### Search over pressure for the target volume per atom of KNa2Sb (Heusler)

We looked for the pressure at which the volume per atom of KNa2Sb (Heusler) comes to 23.518 Å³, allowing a tolerance of 0.200 Å³. Each run used PET-MAD-S 1.6 in UPET. Bear in mind that we can only look at 0, 1.5, 3 and 6 GPa, since those are the settings for which runs can be done here.

At 0 GPa, the starting point, the result is 28.411 Å³. The value so far is too high. Since pressure lowers the volume per atom, the next setting to try is 1.5 GPa, which gives 26.710 Å³. A straight line through the last two runs reaches the target at about 4.3 GPa. The nearest available setting is 3 GPa, which gives 25.409 Å³. A straight-line estimate through the last two runs lands at about 5.2 GPa. Since 6 GPa is the nearest available setting, that was run next, giving 23.497 Å³. The run at 6 GPa gives 23.497 Å³, which lies within tolerance of the target, so the search stops after four runs.